Picking a crystal from crystals of space group Cm by its longitudinal speed of sound

I looked for a crystal among 11 crystals of space group Cm with a longitudinal speed of sound of 3.9 km/s, give or take 0.2 km/s. Each candidate was calculated in turn with MACE-MPA-0 in MACE. For each candidate the mean atomic mass is already known and given here.

```
candidate     mean atomic mass (u)
Si5GeSn2                      56.3
ZrTa3WC5                      87.8
SiGe7Sn2                      77.4
B3AsP2                        28.2
MgGa2In2CdO8                  45.3
ZnHg3Se2S2                   111.2
TaWSi2Ge2                     94.4
GeB12C2                       15.1
NiPd2Sn4                     106.6
Ta5NbN3                      115.5
La3ScO6                       55.8
```

In earlier results for crystals of space group Cm, the longitudinal speed of sound is mostly lower when the mean atomic mass is higher. This trend guides the choice.

I started with GeB12C2, which gives 10.9 km/s. That is too high, so next is a crystal with a higher mean atomic mass: ZnHg3Se2S2, with 111.2 u. It gives 3.2 km/s. By a straight line through the two latest results, the target lies near a mean atomic mass of 102.5 u. So next is NiPd2Sn4, at 106.6 u: 3.9 km/s. This crystal fits the target within the tolerance, and I stopped the search after three runs.